A density of 22.3 g/cm³, within 0.1 g/cm³, was sought for Ir (hcp) by varying the pressure. All runs were performed with r2SCAN in GPAW 26.7.0. Runs are restricted to the settings 0, 5, 10, 15 and 20 GPa.

At 15 GPa, the first calculation yielded 23.2 g/cm³. The result up to this point was too high. This, together with the fact that pressure raises the density, led to 5 GPa being calculated next, and 22.6 g/cm³ was obtained. By a linear estimate, the target is reached at about 0.0 GPa. The run at the nearest setting, 0 GPa, yielded 22.3 g/cm³. This result is within the tolerance, so the search was concluded.